Of 9 crystals that contain tellurium, which reaches a net spin moment per atom of 1.072 μB (tolerance 0.030 μB)? Each candidate is calculated in turn with LDA in Quantum ESPRESSO. Volume per atom of each candidate, from earlier calculations:

```
candidate,structure,volume per atom (Å³)
Cr2TeSe,P4mm,19.060
MnCdTe2,P-3m1,23.944
Cr3Te,Fm-3m,13.064
CrAgTeSe,R3m,21.625
Zr6MnTe2,P-62m,20.098
Cr3Ag3Te3Se2S,Cm,20.929
Cr3Ag3Te3SeS2,Cm,20.415
CrAgTeS,R3m,19.947
BaFe2Te3,Cmcm,26.069
```

Earlier results for crystals that contain tellurium show that a larger volume per atom mostly goes with a larger net spin moment per atom. This guides the choice of the next candidate.

Run 1: CrAgTeSe. Result 0.755 μB. Being below the target, this result points to a crystal with a larger volume per atom. MnCdTe2, whose volume per atom is 23.944 Å³, gives 1.067 μB. The target was 1.072 μB, and this crystal meets it. Search stopped after two runs.